Here the phonon-limited hole mobility at 300 K of SiGe (zinc blende) should come out at 4549.1 cm²/(V s), within 200.0 cm²/(V s). The unknown is the biaxial strain in the (001) plane. We search for it with PBEsol runs in Quantum ESPRESSO. Mobilities combine HSE06 bands (VASP) with GGA electron–phonon couplings (Quantum ESPRESSO). Calculations can be run at -1.5, -1, -0.5 and 0 %, and at no other setting.

A first calculation at 0 % gives 1289.8 cm²/(V s).

Starting at an extreme setting gave a value that was too low. Only one direction is now open. The next run uses -1 % and returns 3311.7 cm²/(V s).

A linear estimate from the last two points puts the target near -1.61 %. We run at -1.5 %, the closest setting on offer, and get 4497.2 cm²/(V s).

The result falls within the tolerance. No further runs are needed.